Determination of the share of Si replaced by Sn that yields a prescribed volume per atom in SiGe (zinc blende)

The share of Si replaced by Sn at which the volume per atom of SiGe (zinc blende) reaches 27.738 Å³, within 0.400 Å³, is sought here by calculations with SevenNet-0 in SevenNet 0.13.0. The settings considered here are restricted to 0, 25, 50, 75 and 100 %.

The first run, at 0 %, yields 21.910 Å³. The first calculation used the setting at one end of the range and gave a value below the target. The search was accordingly restricted to the remaining side, where 25 % yielded 23.380 Å³. A straight line through the last two runs reaches the target at about 99 %. The nearest available setting, 100 %, gives 30.002 Å³. From a straight line through the two most recent results, the target is expected at about 74 %. The run is made at 75 %, the nearest available setting, and gives 27.733 Å³. With this value, the target of 27.738 Å³ is met within the tolerance, so the search was ended after four runs.